This workflow searches 14 crystals that contain tin for an elastic constant C11 of 394.29 GPa, accepting results within 9.00 GPa. Each candidate is calculated in turn with MACE-MPA-0 in MACE.

Earlier calculations give the following values of mean nearest-neighbour distance for the candidates.

<table>
<tr><th>candidate</th><th>mean nearest-neighbour distance (Å)</th></tr>
<tr><td>Al4Sn (I4/mmm)</td><td>2.87</td></tr>
<tr><td>Ba2MnSnO6 (P-3m1)</td><td>2.15</td></tr>
<tr><td>Na2AgSn (P6_3/mmc)</td><td>3.05</td></tr>
<tr><td>NiSnSe (P2_13)</td><td>2.49</td></tr>
<tr><td>TiMn2SnO6 (R3)</td><td>2.03</td></tr>
<tr><td>Ge5SnN8 (R-3m)</td><td>1.97</td></tr>
<tr><td>SnPb2SeS2 (P3m1)</td><td>2.98</td></tr>
<tr><td>Al2Ni7Sn2 (P-6m2)</td><td>2.42</td></tr>
<tr><td>Ge5Sn4Pb (R3m)</td><td>2.63</td></tr>
<tr><td>Zr2HfSnSe8 (I-4)</td><td>2.65</td></tr>
<tr><td>Si5Sn (P3m1)</td><td>2.41</td></tr>
<tr><td>Li2ZnSnS4 (I-4)</td><td>2.39</td></tr>
<tr><td>Nb3SnPb2O9 (P4/mmm)</td><td>2.21</td></tr>
<tr><td>Cu3Au3Sn2 (R-3m)</td><td>2.75</td></tr>
</table>

Earlier results for crystals that contain tin show that those with a larger mean nearest-neighbour distance mostly have a lower elastic constant C11, and this guides the choice of the next candidate.

The first candidate is Nb3SnPb2O9, with a calculated elastic constant C11 of 281.45 GPa. Since the value is too low, TiMn2SnO6 is tried next because of its smaller mean nearest-neighbour distance of 2.03 Å. Its result is 279.82 GPa. This goes against expectation: TiMn2SnO6 brings the value further from the target, so factors other than the mean nearest-neighbour distance play a part. The search proceeds. Since the value is too low, Ge5SnN8 is tried next because of its smaller mean nearest-neighbour distance of 1.97 Å. Its result is 388.77 GPa. That matches the target within the tolerance, and the search stops.